Biaxial strain in the (0001) plane needed for a chosen density in CdCl2 (R-3m)

We look for the biaxial strain in the (0001) plane at which CdCl2 (R-3m) has a density of 4.099 g/cm³, within 0.007 g/cm³. The runs use PET-OMat-S+D3(BJ) in UPET. Calculations exist for -1.5, -0.75, 0, +0.75 and +1.5 % and for no other settings.

Starting at 0 % yields 4.027 g/cm³. Because stretching a crystal usually lowers its density, a result that is too low calls for a move toward -1.5 %. That run gives 4.098 g/cm³. That is close enough to 4.099 g/cm³. The search stops after two runs.